The aim is to find the strain along [100] under uniaxial stress at which TaVCN (Pmm2) has a transverse strain of −0.154 %, within 0.040 %. The runs use MACE-MPA-0 in MACE 0.3.16. Runs can be made at -1.5, -0.75, +0.75 and +1.5 % only.

The first run, at −0.75 %, gives 0.181 %.

The result so far was too high. Since a crystal that is stretched in one direction usually shrinks across it, the next run used +1.5 %. It gave −0.350 %.

By a linear estimate, the target lies at about +0.67 %. The run is made at +0.75 %, the nearest possible setting. It yields −0.176 %.

This is within the tolerance, and the search ended.